A wanted band gap among crystals of four elements: work so far

The task is to find, among 14 crystals of four elements, a crystal whose band gap is 3.5 eV to within 0.1 eV. Each candidate is calculated separately using VASP with r2SCAN. Before these calculations, the structures had been relaxed with PBEsol.

Here is the mean atomic mass of every candidate, known in advance.

```
candidate   structure  mean atomic mass (u)
LaAl2BO6          R32                  30.0
Sb4Se3SI4          Pm                 105.3
Ti2MnPbO6      P4/mmm                  45.4
Ge3SnTeSe3     P4/mmm                  87.6
YAlInN3          P3m1                  45.5
Zn2CdHgTe4         Cm                 119.3
Na5YSe2S2        P2_1                  42.6
AlSnS2F        P4/mmm                  45.8
TiMnRhGe        F-43m                  69.6
Ga4As2PN        P-42m                  59.2
Ni4CuAgSn2       R-3m                  80.5
Zr2NbSiO8         I-4                  36.0
Li2NbSbO6          R3                  32.5
Cd4SiSnO8       F-43m                  51.7
```

Earlier results for crystals of four elements show that those with a higher mean atomic mass mostly have a smaller band gap, and I used this to guide my choice.

Starting with TiMnRhGe, I get 0.4 eV for the band gap. The value is too low. So the next pick is Li2NbSbO6, whose mean atomic mass is lower, at 32.5 u. It gives 3.5 eV. I therefore ended the search here, since this is the crystal I set out to find.